This search targets a mean nearest-neighbour distance of 2.086 Å (within 0.001 Å) for GaBP2 (P-4m2) by varying the biaxial strain in the (001) plane. All runs use PBEsol in Quantum ESPRESSO. Calculations were feasible at -1.5, -1, -0.5 and 0 % and at no other setting.

The initial run at −0.5 % gives a value of 2.097 Å.
At this point my result was too high. It is known that stretching a crystal usually moves its atoms apart, so the next setting I chose was −1.5 %, and it yielded 2.086 Å.
The result agrees with 2.086 Å within the tolerance, which concluded the search. In total I made two runs.